The goal is a shear modulus of 29.98 GPa, within 0.50 GPa, among 11 crystals of space group Cm. We calculate candidates one by one with Stillinger-Weber in LAMMPS 22 Jul 2025.

For each candidate, we already know the volume per atom from previous calculations. The table collects these values.

\begin{tabular}{lr}
\hline
candidate & volume per atom (Å³) \\
\hline
Cd4TeS3 & 26.9 \\
Hg4TeS3 & 27.0 \\
Zn4TeS3 & 22.2 \\
Cd7HgSe2S6 & 25.6 \\
Zn2Cd2HgSe3S2 & 24.5 \\
ZnCd3Te2SeS & 28.5 \\
Cd3HgTeSe2S & 28.5 \\
Zn3CdHg2Se6 & 25.2 \\
Cd2Hg2SeS3 & 25.7 \\
Hg10TeSe8S & 28.3 \\
Zn3CdTeSe2S & 24.7 \\
\hline
\end{tabular}

The choice of candidates follows earlier results for crystals of space group Cm, in which those with a larger volume per atom mostly show a lower shear modulus.

For Zn3CdTeSe2S, the first candidate, we get 32.00 GPa. The result is too high. Next comes Cd7HgSe2S6, whose volume per atom is larger at 25.6 Å³, and it yields 36.38 GPa. Contrary to the rule of thumb, the value for Cd7HgSe2S6 lies further off, so the volume per atom is not the whole story. We need a lower result, so we take ZnCd3Te2SeS, with a larger volume per atom of 28.5 Å³. The calculation gives 26.21 GPa. A straight line through the last two results puts the target at a volume per atom of about 27.4 Å³. Of the crystals left, Hg4TeS3 comes nearest, with 27.0 Å³. It gives 20.25 GPa. For Hg4TeS3, the value goes the wrong way, which shows that the volume per atom is not all that counts. Since the value is too low, we try Cd2Hg2SeS3, which has a smaller volume per atom (25.7 Å³). It gives 30.29 GPa. This is the crystal we look for, and no further candidates are needed.